**Selecting one of the crystals that contain silicon by its Debye temperature**

Which of 15 crystals that contain silicon has a Debye temperature of 404.42 K, within 20.00 K? We calculate the Debye temperature with PET-OMAD-S in UPET, one candidate at a time.

The mean atomic mass is already known for each candidate. The table lists it.

<table>
<tr><th>candidate</th><th>mean atomic mass (u)</th></tr>
<tr><td>Si8SnC3 (Cm)</td><td>31.62</td></tr>
<tr><td>Si8GeSn (P1)</td><td>41.60</td></tr>
<tr><td>ZrSiGeC (P3m1)</td><td>50.99</td></tr>
<tr><td>Ni3Si (Cu3Au type)</td><td>51.04</td></tr>
<tr><td>Zr3HfSi4 (Pm)</td><td>70.56</td></tr>
<tr><td>LiAg2Si (Heusler)</td><td>62.69</td></tr>
<tr><td>TaMoSi (Fmmm)</td><td>101.66</td></tr>
<tr><td>ZrTiSi2 (Pmmm)</td><td>48.82</td></tr>
<tr><td>Hf3SiO8 (Immm)</td><td>57.63</td></tr>
<tr><td>SiC (P6_3mc)</td><td>20.05</td></tr>
<tr><td>ZrHfSi2O8 (I-4m2)</td><td>37.82</td></tr>
<tr><td>Ti3NbSi2Ge2 (Pmmm)</td><td>54.74</td></tr>
<tr><td>RuSi (CsCl type)</td><td>64.58</td></tr>
<tr><td>CrSi2 (P6_222)</td><td>36.06</td></tr>
<tr><td>Hf2Si3GeN8 (Pm)</td><td>44.71</td></tr>
</table>

We use a trend from earlier results. In crystals that contain silicon, the Debye temperature is mostly lower when the mean atomic mass is higher.

We start with Si8GeSn. The result is 439.28 K. This is too high. So the next crystal should have a higher mean atomic mass. We take Hf2Si3GeN8, with mean atomic mass 44.71 u. It gives 450.98 K. This is further from the target, not closer. So mean atomic mass does not explain everything. The search continues after Hf2Si3GeN8. Since the result is too high, we choose a crystal with a higher mean atomic mass. This is ZrSiGeC, at 50.99 u. Its result is 368.47 K. A straight line through the last two results puts the target at a mean atomic mass of about 48.25 u. Of the remaining candidates, ZrTiSi2 comes nearest (48.82 u). It gives 410.67 K. This crystal meets the target of 404.42 K. The search ends after four runs.